### Screening crystals that contain bismuth by maximum zone-centre phonon frequency without LO shift

Target: a maximum zone-centre phonon frequency without LO shift of 990 cm⁻¹, within 10 cm⁻¹, among 10 crystals that contain bismuth. Candidates were calculated one by one with PET-OMAD-S in UPET 0.3.1.

The mean nearest-neighbour distance of each candidate is already known from earlier calculations:

```
candidate	structure	mean nearest-neighbour distance (Å)
ScBiTeO2	I4mm	2.39
BiPO4	I4_1/amd	1.70
Cu3Au3Bi2	Amm2	2.69
LiPd2Bi	Heusler	2.79
KSnBi	P6_3mc	3.18
CaZn2BiSb	Pmmm	2.70
NbBiTe2	P-3m1	2.97
BiSb	R3m	3.00
Ca4Bi2O	I4/mmm	2.68
TaSiBi	P4/nmm	2.73
```

For crystals that contain bismuth, earlier results show that a larger mean nearest-neighbour distance mostly goes with a lower maximum zone-centre phonon frequency without LO shift. The choice of candidate follows this.

1. The first candidate is BiSb, with a maximum zone-centre phonon frequency without LO shift of 116 cm⁻¹.
2. The result is below the target, so we moved to BiPO4, whose mean nearest-neighbour distance is smaller at 1.70 Å. It gives 988 cm⁻¹.

So this is the one, and the search is complete after two runs.